We want the share of Al replaced by In at which AlN (zinc blende) has a mean nearest-neighbour distance of 2.193 Å, give or take 0.010 Å. To find it we run PET-OMat-S calculations with UPET 0.3.1. Now, runs can be done at 0, 25, 50, 75 and 100 %, but not at any other setting.

First we try 75 %. That gives 2.026 Å. That's below the target. Since one run can't tell us the direction, we add a run at 25 %, which gives 1.953 Å. That went the wrong way, so we switch to the other side, at 100 %, and get 2.187 Å. That is within the tolerance of the target, so the search stops here.